# The pressure at which Cd2Bi (P6_3/mmc) reaches a given density

Let us ask at what pressure the density of Cd2Bi (P6_3/mmc) equals 9.414 g/cm³, allowing a tolerance of 0.050 g/cm³. The answer comes from calculations with SevenNet-0, made in SevenNet. Only a discrete set of settings can be examined here, namely 0, 1.5, 3 and 6 GPa.

The search starts at 0 GPa, where the calculation gives 8.831 g/cm³.

The value so far is too low. Since pressure raises the density, the next setting lies on the side that corrects this, and it is 1.5 GPa. It gives 9.153 g/cm³.

The last two runs, joined by a straight line, point to roughly 2.7 GPa. At 3 GPa, the nearest available setting, the result is 9.425 g/cm³.

That is within the tolerance, and the search stops here.

The table below lists every run described above, in the order in which it was made.

```
pressure (GPa)	density (g/cm³)
0	8.831
1.5	9.153
3	9.425
```